Which of 14 crystals of space group P3m1 has an elastic constant C44 of 129 GPa, to within 3 GPa? To answer this, candidates are calculated one after another with MACE-MPA-0 in MACE 0.3.16.

Values of the volume per atom from earlier calculations are listed below for all candidates.

```
candidate,volume per atom (Å³)
Si5SnPbC5,14.3
Co5Pt3SiGe3,13.3
Zn4Te2SeS,25.8
NbAlCO,12.6
GaB2As2P,15.9
La2YSc3O9,13.4
Si2PbC3,13.0
HfNbCN,11.6
Al2GaN3,11.0
GaCuPtAs,17.0
MgZn2CdTe4,32.8
AlIn5Pd3,21.8
HfTaC,15.0
TlAgSe2,30.3
```

Earlier results for crystals of space group P3m1 show that those with a larger volume per atom mostly have a lower elastic constant C44. This guides the choice of candidates.

The first calculation, for Si5SnPbC5, gives 10 GPa. The value is below the target. A smaller volume per atom is therefore sought, and HfNbCN (11.6 Å³) is calculated next, giving 129 GPa. Accordingly, this is the crystal sought, and the search is concluded.